Tuning the mean nearest-neighbour distance of BaSrAu10 (P6/mmm) by strain along [0001] under uniaxial stress

Search over strain along [0001] under uniaxial stress for BaSrAu10 (P6/mmm). Goal: mean nearest-neighbour distance = 2.896 Å within 0.001 Å. Runs: PET-MAD-S 1.6, UPET. Runs are available only at -1.6, -0.8, 0, +0.8 and +1.6 %.

Start at 0 %. Result: 2.903 Å.

The result is too high, and stretching a crystal usually moves its atoms apart. That points to -0.8 %, which was run next and gives 2.896 Å.

The result is close enough to 2.896 Å. Search ends.